## Searching among crystals that contain hafnium for a prescribed band gap

This search targets a band gap of 1.1 eV, within 0.2 eV, among 15 crystals that contain hafnium. Each candidate is calculated separately with WC in SIESTA.

Earlier calculations give the mean nearest-neighbour distance of each candidate:

```
candidate   structure  mean nearest-neighbour distance (Å)
HfNiGe2          Pmmn                                 2.50
HfVCN             R3m                                 2.15
ZrHfO4          P-4m2                                 2.08
HfWO5            I4mm                                 1.86
Zr2HfTiS8       P-42m                                 2.44
HfSi2O6          C222                                 1.66
NaHf2BiO6      P4/mmm                                 2.19
Hf3NbO8          Amm2                                 2.05
Zr2HfNbS8        C222                                 2.48
Zr2HfPb3O9         Pm                                 2.12
MgHfSi       P6_3/mmc                                 2.72
ZrHf2Pb3O9       Pmm2                                 2.15
HfO2         P4_2/mnm                                 2.08
Zr2HfPb3O9       Cmmm                                 2.21
ZrHfSe4            Pc                                 2.63
```

Guided by earlier results for crystals that contain hafnium, in which the band gap is mostly smaller where the mean nearest-neighbour distance is larger, the search proceeds accordingly.

First, HfNiGe2 is calculated, yielding 0.0 eV. Too low: the next candidate needs a smaller mean nearest-neighbour distance. Zr2HfPb3O9 (Cmmm), at 2.21 Å, yields 2.3 eV. The last two results, joined by a straight line, point to a mean nearest-neighbour distance of roughly 2.36 Å. Zr2HfTiS8, with 2.44 Å, is nearest among those left and returns 0.5 eV. No remaining candidate has a mean nearest-neighbour distance in the expected range of 2.21 Å to 2.44 Å, a range that follows from the results and the search rule together. The search therefore stops after three runs. The closest result is 0.5 eV, for Zr2HfTiS8.